We look among 10 sheets that contain tin for one with an electron affinity of 5.5 eV, within 0.1 eV. The candidates are calculated one after the other with LDA, using VASP. Each candidate's band gap, known from earlier work of this kind, is given in the table that follows.

```
candidate                 form  band gap (eV)
PtSnTeSeS2        single layer          0.264
ZrSn2S6           single layer          0.840
Zr2PtSnS8         single layer          0.850
SnS2        parallel, S over S          1.396
PtSnS4            single layer          1.137
SnBiSbTe4         single layer          0.612
Sn8TeSe4S3        single layer          0.634
SnO                   3 layers          0.200
PtSnSe2S2         single layer          0.661
Sn2TeSe           single layer          0.356
```

Earlier results for sheets that contain tin show that those with a larger band gap mostly have a larger electron affinity. This guides the choice of the next candidate. Starting with PtSnTeSeS2, we obtain an electron affinity of 4.8 eV. Since the value falls short of the target, the next candidate should have a larger band gap. This is SnBiSbTe4, at 0.612 eV, which yields 4.5 eV. Here the rule of thumb fails, as SnBiSbTe4 is further from the target. Since band gap is not all that counts, we proceed with the search. As the result lies below the target, the next choice is PtSnS4, with a larger band gap of 1.137 eV. It gives 5.1 eV. The result is below the target. We therefore move to a larger band gap and take SnS2 (1.396 eV), which gives 5.5 eV. That matches the target, 5.5 eV, and the search ends here.